The aim is to find the biaxial strain in the (0001) plane that brings the strain normal to the plane of Zn3Te2Se (P3m1) to 1.96 %, within a tolerance of 0.20 %. The calculations are carried out with Stillinger-Weber in LAMMPS 22 Jul 2025. Calculations could be carried out only at the following settings: -2, -1, +1 and +2 %.

At +2 %, the result was -1.73 %.

It is known that a crystal that is stretched in a plane usually gets thinner across it. As the present value is too low, the search moved to -1 %, which gave 0.90 %.

According to a linear estimate based on the last two runs, the target lies at about -2.2 %. The nearest possible setting is -2 %, and it gave 1.86 %.

This result falls within the accepted tolerance around the target of 1.96 %. No further setting was tested.